Finding the biaxial strain in the (10-10) plane that gives AlN (wurtzite) a chosen band gap

At which biaxial strain in the (10-10) plane does the band gap of AlN (wurtzite) come to 6.288 eV, within 0.010 eV? We determine this with GLLB-SC in GPAW 26.7.0. The calculations start from crystal structures relaxed with PBEsol. Calculations are possible at -1.6, -0.8, 0, +0.8 and +1.6 % and at no intermediate or further settings.

The search begins at 0 %, where the result is 6.449 eV. The result exceeds the target, but one run alone does not indicate the direction. A second run at -1.6 % gives 6.579 eV.

From a linear estimate through the last two runs, the target lies at about +1.98 %. The closest setting we can use is +1.6 %, which gives 6.290 eV. This is close enough to the target of 6.288 eV, which ends the search after three runs.

For reference, the table below collects every run from the preceding paragraphs in chronological order.

```
strain (%)  band gap (eV)
0                   6.449
-1.6                6.579
1.6                 6.290
```